Which of 12 crystals that contain iron has a density of 8.32 g/cm³, within 0.02 g/cm³? Candidates are calculated one by one with MEAM in LAMMPS.

Each candidate comes with a known mean atomic mass, as follows:

```
candidate  structure  mean atomic mass (u)
MnFeNi          I4mm                    56
MnFeCoNi2         Pc                    57
FePd            P3m1                    81
FeCo2          P-3m1                    58
FeCo         WC type                    57
Mn2Fe3Co3       Pmma                    57
FeNi          P4/mmm                    57
MnFe4Co2        Fmm2                    57
MnFe7           P2/m                    56
Fe2CoNi       P4/mmm                    57
Fe5Ni           C2/m                    56
MnFe2Ni3        P2/m                    57
```

The choice rests on earlier results for crystals that contain iron. There, the density is mostly higher where the mean atomic mass is higher.

Starting with FePd gives 9.97 g/cm³. To bring the value down, the next candidate has a lower mean atomic mass: FeCo2 (58 u). It returns 8.46 g/cm³. Above target, so MnFeNi is chosen for its lower mean atomic mass of 56 u. It yields 7.97 g/cm³. To bring the value up, the next candidate has a higher mean atomic mass: MnFeCoNi2 (57 u). It returns 8.33 g/cm³. With this result, the crystal sought is identified.